**Searching crystals of space group Cm for a chosen density**

This search goes through 17 crystals of space group Cm to find one whose density is 3.6 g/cm³, within 0.3 g/cm³. Candidates are run one at a time with PBEsol in GPAW.

The table below lists the mean atomic mass of each candidate, which is already known.

```
candidate,mean atomic mass (u)
Zn3PbTe2Se2,102
ZrCu,77
Si11Ge3C2,34
ScAl3O6,22
Ba2Sn2Te3Se3,113
Si11GeSn2C2,40
CdZnS2,60
SiSn3C2,68
Zr3HfPb8,176
W2MoSi5Ge,75
Ta4Nb2N3,106
TaNb3VN5,58
Si2Ge9Sn,69
Si3Ge6Sn2Pb,80
Na3LiS6,27
GeSnTeSe,99
Ir3Te2Se4,128
```

Earlier results for crystals of space group Cm show that those with a higher mean atomic mass mostly have a higher density. This guides which candidate to try next.

We start with Ta4Nb2N3, which gives 13.4 g/cm³.

Too high, so we choose a lower mean atomic mass. The next candidate is ScAl3O6 (22 u), which gives 3.6 g/cm³.

That settles it after two runs: this crystal is the one we were looking for.